The aim was to find the pressure for which the mean nearest-neighbour distance of Co3RuSi8 (C2/m) equals 2.298 Å to within 0.001 Å. To this end, PBEsol calculations were run with Quantum ESPRESSO. Calculations can be performed only at the following settings: 0, 1.5, 3, 4.5 and 6 GPa.

The search was started at 0 GPa. The result was 2.304 Å. So far the result is too high. It is known that pressure usually brings the atoms closer together. Accordingly, 1.5 GPa is chosen as the next setting, and 2.298 Å is obtained. The tolerance is met, and the search is concluded with two runs in total.